Screening crystals that contain cadmium for a given minimum direct gap

Which of 10 crystals that contain cadmium has a minimum direct gap of 2.584 eV, within 0.090 eV? Candidates are calculated one at a time with PBE+D3 in SIESTA.

The following table gives the formation energy of every candidate. These values come from earlier calculations.

\begin{tabular}{lrr}
\hline
candidate & structure & formation energy (eV/atom) \\
\hline
Na6CdCl8 & Fm-3m & -1.9435 \\
MgZn3CdSe5 & R3m & -0.7422 \\
Na6CdI8 & Fm-3m & -1.5088 \\
Na6CdBr8 & Fm-3m & -1.7687 \\
CdI2 & P3m1 & -0.9539 \\
Cs2CdSnBr5Cl & Amm2 & -1.7591 \\
Mg2CdHg2S5 & I-4m2 & -0.9061 \\
ZnCd5Se4S2 & P3m1 & -0.6470 \\
Be3Cd4Te6Se & Cm & -0.2818 \\
CdSO4 & Pmn2\_1 & -1.3369 \\
\hline
\end{tabular}

The choice was guided by earlier results for crystals that contain cadmium, in which a higher formation energy mostly comes with a smaller minimum direct gap.

The first calculation is for CdSO4 and gives 3.275 eV. The value exceeds the target. Next is CdI2, whose formation energy is higher, at -0.9539 eV/atom. The result is 2.507 eV. This crystal is therefore the one that was looked for.